Finding the biaxial strain in the (001) plane that gives ZrO2 (P4_2/nmc) the wanted mean nearest-neighbour distance

Which biaxial strain in the (001) plane gives ZrO2 (P4_2/nmc) a mean nearest-neighbour distance of 2.0773 Å, within 0.0020 Å? Calculations with CHGNet 0.3.0 in the chgnet package will tell us. Here the choice is fixed in advance: a run is possible at -2.4, -1.2, 0, +1.2 and +2.4 % and at no other setting.

First we try +1.2 %, which gives 2.1069 Å. We are too high at this point. The physics helps here: stretching a crystal usually moves its atoms apart. So we move to −1.2 %, and that gives 2.0903 Å.

Put a straight line through the last two results and it crosses the target around −3.1 %. The closest setting on offer is −2.4 %, which gives 2.0768 Å. Close enough to 2.0773 Å, and the search ends after three runs.